Using HSE06 in VASP 6.6.1, I searched for the biaxial strain in the (0001) plane at which GaInSbP (P3m1) has a band gap of 0.52 eV, within 0.01 eV. The structures used here were relaxed beforehand with PBE. I can only run the calculation at the following settings: -2.4, -1.2, 0, +1.2 and +2.4 %.

My first run was at -2.4 %, and the result is 0.55 eV. At the extreme setting used first, the result was too high. I therefore turned to the remaining side and ran 0 %, which gives 0.45 eV. A straight line through the last two runs reaches the target at about -1.7 %. The nearest setting available is -1.2 %, which gives 0.52 eV. The result meets the target of 0.52 eV within the tolerance, so the search ends after three runs.